Calculations with MACE-MPA-0 in MACE 0.3.16 are made one candidate at a time, to find which of 13 crystals that contain sulfur has a Debye temperature of 288.3 K, within 6.0 K. Earlier calculations already give the volume per atom of each candidate, as the table shows.

<table>
<tr><th>candidate</th><th>structure</th><th>volume per atom (Å³)</th></tr>
<tr><td>Zr2HfVS8</td><td>C2/m</td><td>22.4</td></tr>
<tr><td>Sn4S7O</td><td>R3m</td><td>23.0</td></tr>
<tr><td>Zn3Be3TeSe3S2</td><td>P31m</td><td>20.4</td></tr>
<tr><td>In2CdS4</td><td>I-4</td><td>27.0</td></tr>
<tr><td>SnS2</td><td>Fd-3m</td><td>23.8</td></tr>
<tr><td>SnS</td><td>rock salt</td><td>25.1</td></tr>
<tr><td>In3Te2S</td><td>P-3m1</td><td>28.3</td></tr>
<tr><td>Li2CoSnS4</td><td>I-42m</td><td>21.1</td></tr>
<tr><td>GeS</td><td>rock salt</td><td>20.3</td></tr>
<tr><td>Mn4Te2SeS</td><td>R3m</td><td>28.7</td></tr>
<tr><td>Sn4Se3S</td><td>Pm-3m</td><td>27.1</td></tr>
<tr><td>Zn12Te10SeS</td><td>P1</td><td>28.4</td></tr>
<tr><td>Hg6TeSe2S3</td><td>P3m1</td><td>30.0</td></tr>
</table>

A useful pattern holds for crystals that contain sulfur in earlier results: a larger volume per atom mostly comes with a lower Debye temperature.

1. The first candidate is In2CdS4, and its Debye temperature comes out as 223.7 K.
2. Since the value is below the target, Sn4S7O follows, its volume per atom of 23.0 Å³ being smaller. It returns 291.8 K.

This crystal fits, and the search ends here.